# Sheets that contain tungsten: selection by ionisation energy

Objective: an ionisation energy of 5.63 eV ± 0.05 eV among 13 sheets that contain tungsten. Method: PBEsol in GPAW, one candidate per run. Earlier calculations give the following values of mean nearest-neighbour distance for the candidates.

```
candidate  mean nearest-neighbour distance (Å)
W3MoTe8                                   2.70
NbReW2S8                                  2.39
NbReWMoS8                                 2.39
WMo2S6                                    2.39
WMo2Se2S4                                 2.42
WGeTe3                                    2.56
WMo2Te2S4                                 2.45
WMo2Te6                                   2.70
W3Se4S2                                   2.45
WMoTeSe3                                  2.55
WSeC                                      2.01
W3Te2S4                                   2.47
W2Te3S                                    2.55
```

Guiding rule, from earlier results for sheets that contain tungsten: the mean nearest-neighbour distance and the ionisation energy mostly move in opposite directions, so a larger mean nearest-neighbour distance points to a lower ionisation energy.

First candidate: WMo2S6. Calculated ionisation energy: 5.89 eV.

Above target. The next candidate, W3Te2S4, has a larger mean nearest-neighbour distance of 2.47 Å and returns 5.11 eV.

The last two results, joined by a straight line, point to a mean nearest-neighbour distance of roughly 2.42 Å. Next: WMo2Se2S4 (2.42 Å), result 5.66 eV.

The value agrees with 5.63 eV within tolerance, which identifies this crystal as the one being searched for.